**The share of Cd replaced by Zn at which BaCd (CsCl type) reaches a target volume per atom**

The aim is to find the share of Cd replaced by Zn at which the volume per atom of BaCd (CsCl type) reaches 32.622 Å³, to within 0.300 Å³. The volume per atom is calculated with PBEsol in Quantum ESPRESSO. Calculations are available only at the following settings: 0, 33.3, 66.7 and 100 %.

A first calculation at 33.3 % gives 34.618 Å³.

This is too high, and one run does not show which way to move, so a second run is made at 0 %. It gives 35.829 Å³.

A linear estimate from the last two runs puts the target at about 88 %. The closest setting available is 100 %, and it gives 31.692 Å³.

A linear estimate based on the last two runs gives about 78 %. Taking the nearest available setting, 66.7 %, the result is 33.174 Å³.

Between the adjacent settings 66.7 % and 100 % the result passes through the target of 32.622 Å³, but neither value is within the tolerance, so no setting is found. Of the two, 66.7 % comes closest, at 33.174 Å³. By linear interpolation the target corresponds to approximately 79 %.